Which of 9 crystals that contain osmium has a maximum zone-centre phonon frequency without LO shift of 818.7 cm⁻¹, within 20.0 cm⁻¹? We calculate the maximum zone-centre phonon frequency without LO shift one candidate at a time with MACE-MPA-0 in MACE. The volume per atom of each candidate is known from earlier calculations, as listed below.

```
candidate   structure  volume per atom (Å³)
SrMgOsO4         I4mm                12.933
Ca2LiOsO6       Fm-3m                11.637
CoNiOsSi6        Imm2                13.991
ZrOs        CsCl type                17.798
Ba2AlOsS6       Fm-3m                21.981
Ba2AlOsSe6      Fm-3m                25.947
Ba2AlOsO6       Fm-3m                12.781
VAlOs2        Heusler                13.621
NbAg2OsO6         R-3                12.153
```

The choice is guided by earlier results for crystals that contain osmium: those with a larger volume per atom mostly have a lower maximum zone-centre phonon frequency without LO shift.

VAlOs2 is tried first, with a maximum zone-centre phonon frequency without LO shift of 309.0 cm⁻¹.

To raise the result, the next candidate has a smaller volume per atom: Ca2LiOsO6 at 11.637 Å³, yielding 807.2 cm⁻¹.

The search stops here: this is the crystal sought.